Elemental crystals screened for a target shear modulus

Calculations with optB88-vdW in SIESTA are used to identify which of 10 elemental crystals has a shear modulus of 14.3 GPa, to within 2.0 GPa. They are done one candidate at a time.

The following table gives the mean nearest-neighbour distance of the candidates, as obtained in earlier calculations.

| candidate | mean nearest-neighbour distance (Å) |
|---|---|
| Te (P3_121) | 2.99 |
| Ir (fcc) | 2.75 |
| Li (fcc) | 3.03 |
| Pt (fcc) | 2.82 |
| Na (bcc) | 3.59 |
| Ag (hcp) | 2.93 |
| La (fcc) | 3.70 |
| Au (hcp) | 2.94 |
| Te (Pm-3m) | 3.23 |
| Cu (hcp) | 2.54 |

For elemental crystals, earlier results indicate that a larger mean nearest-neighbour distance mostly goes with a lower shear modulus, and the choice of candidates is guided by this.

For Cu, taken first, the result is 49.9 GPa. The value is above the target, which points to a larger mean nearest-neighbour distance. Accordingly, Ir (mean nearest-neighbour distance 2.75 Å) is calculated and gives 196.0 GPa. The result for Ir moved away from the target, against the rule of thumb, so the mean nearest-neighbour distance is not all that counts. The search continues. Since the value lies above the target, La follows, with its larger mean nearest-neighbour distance of 3.70 Å. It yields 15.3 GPa. With this value the target of 14.3 GPa is met within the tolerance, and this crystal is taken as the one sought.